# The search for a given effective hole mass among crystals that contain sulfur

Which of 14 crystals that contain sulfur has an effective hole mass of 0.99 mₑ, within a tolerance of 0.03 mₑ? To answer this, the effective hole mass of individual candidates is calculated in turn with LDA in PySCF 2.15.1. The calculations were performed on crystal structures that had first been relaxed with PBE+D3(BJ). The band gap of each candidate is known from earlier calculations and is listed in the following table.

| candidate | structure | band gap (eV) |
|---|---|---|
| Al4Se3S | P3m1 | 1.119 |
| Hf3TeS5 | R3 | 0.514 |
| Bi2S3 | Pnma | 1.046 |
| Sn3Se5S | P3m1 | 0.297 |
| BiSbTe2S | R3m | 0.467 |
| W2Mo2Se5S3 | P3m1 | 0.534 |
| As2Se2S | Cm | 0.618 |
| P2S3 | P-1 | 1.524 |
| Ga3InS4 | P3m1 | 0.987 |
| W2Mo2SeS7 | Pm | 0.785 |
| Mo4Se7S | P3m1 | 0.535 |
| AlGa3Te2SeS | P3m1 | 0.446 |
| W2MoSe3S3 | Cm | 0.840 |
| In2SeS | P6_3mc | 0.351 |

For crystals that contain sulfur, previous results suggest that the band gap and the effective hole mass tend to rise together: those with a larger band gap mostly have a larger effective hole mass. This serves as a guide in the present search.

1. The search begins with BiSbTe2S, for which the calculation gives 0.19 mₑ.
2. Since the result falls short of the target, the next candidate is chosen with a larger band gap. This is Al4Se3S, with a band gap of 1.119 eV, and its calculation yields 0.42 mₑ.
3. This value is too low, so a crystal with a larger band gap is considered next: P2S3, whose band gap is 1.524 eV. It gives 0.97 mₑ.

As this value is within the tolerance of the target, the search is concluded, and this crystal is the one sought.